At what share of Te replaced by S does the electron affinity of Bi2Te3 (single layer) reach 4.83 eV within 0.02 eV? Runs with PBE0@PBE in GPAW 26.7.0 settle this. All structures were first relaxed with PBE and then used for these calculations. Calculations are available only at 0, 33.3, 50, 83.3 and 100 %, so the answer must be chosen from these settings.

The first run, at 0 %, gives 4.09 eV. A value below the target at the extreme first setting leaves only the settings on one side. Of these, 33.3 % comes next and yields 4.41 eV. From a linear estimate based on the last two runs, the target should lie near 77 %. The run at 83.3 %, the nearest available setting, gives 4.83 eV. The target of 4.83 eV is thereby reached within the tolerance, after three runs in total.